One of 12 crystals that contain niobium is wanted whose bulk modulus is 89.9 GPa within 6.0 GPa. The bulk modulus comes from MACE-MPA-0 runs in MACE 0.3.16, one crystal per run.

Earlier calculations give the following volumes per atom for the candidates.

```json
[
  {"candidate": "HfNbO4", "structure": "Pmn2_1", "volume per atom (Å³)": 20.55},
  {"candidate": "HfTaNb2Si8", "structure": "Imm2", "volume per atom (Å³)": 15.16},
  {"candidate": "BaZrNbPbO6", "structure": "Pmmm", "volume per atom (Å³)": 14.68},
  {"candidate": "NbVO4", "structure": "Pmma", "volume per atom (Å³)": 18.71},
  {"candidate": "Li2NbSbO6", "structure": "R-3", "volume per atom (Å³)": 11.00},
  {"candidate": "TiNb4C2N3", "structure": "P-6m2", "volume per atom (Å³)": 11.08},
  {"candidate": "HfNbPb2O6", "structure": "P4/mmm", "volume per atom (Å³)": 14.14},
  {"candidate": "Lu2TaNbO8", "structure": "Immm", "volume per atom (Å³)": 13.03},
  {"candidate": "NbWC", "structure": "P3m1", "volume per atom (Å³)": 13.14},
  {"candidate": "Nb6CoCu", "structure": "Pm-3", "volume per atom (Å³)": 16.52},
  {"candidate": "Ta3NbGa4O16", "structure": "C2", "volume per atom (Å³)": 11.02},
  {"candidate": "Hf2TiNbO8", "structure": "I-4m2", "volume per atom (Å³)": 10.51}
]
```

In earlier results for crystals that contain niobium, volumes per atom and bulk moduli mostly move in opposite directions: a larger volume per atom, a lower bulk modulus. The selection follows this trend.

Li2NbSbO6 comes first and gives 132.1 GPa. Too high, so next comes a crystal with a larger volume per atom: Lu2TaNbO8, at 13.03 Å³. It gives 177.5 GPa. With Lu2TaNbO8 the result moved the wrong way, which shows that the volume per atom does not account for everything. Since that is too high, Nb6CoCu, with a larger volume per atom of 16.52 Å³, is next. Result: 175.5 GPa. Above the target. Next is HfNbO4, whose volume per atom is larger at 20.55 Å³, with a result of 87.5 GPa. That is the crystal sought. Search complete after four runs.